Out of 16 crystals that contain nitrogen, the goal is one with a band gap of 0.731 eV, within 0.100 eV. Candidates are calculated one after another with PBEsol in GPAW. The crystal structures were relaxed beforehand with PBE, not with the method used for these values. The table below gives the known mean atomic mass of each candidate.

```
candidate           mean atomic mass (u)
Ga3InN4 (P3m1)                      47.5
YAl3Ga2N6 (Cm)                      32.8
Mn3GaN (Pm-3m)                      49.7
Mn2Ni2N (Cmmm)                      48.3
Al3AsPN (P3m1)                      33.5
GaAl3N4 (Pm)                        25.8
Ta2Mo2CN3 (P3m1)                    76.0
Al2Ga3InN6 (P-4m2)                  38.5
Sc3AlIn2N6 (P3m1)                   39.6
Ni4N (P-43m)                        49.8
B3As3N8 (Pm)                        26.4
ScAlN2 (Pna2_1)                     25.0
Sc4AlGaN6 (Pmmm)                    30.0
AlGaPN (R3m)                        35.4
HgSiBiN (P3m1)                     112.9
Al3GaIn2P3N3 (Cm)                   42.9
```

A rule of thumb from earlier work on crystals that contain nitrogen: where the mean atomic mass is higher, the band gap is mostly smaller. This guides the choice here.

The calculation for ScAlN2, the first candidate, gives 2.933 eV. Too high. A higher mean atomic mass should help, so Ni4N is next, with a mean atomic mass of 49.8 u, and it gives 0.000 eV. Drawing a straight line through the last two points, the target sits near a mean atomic mass of 43.6 u. The closest remaining crystal is Al3GaIn2P3N3, at 42.9 u, which gives 0.771 eV. So this crystal is the one, found after three runs.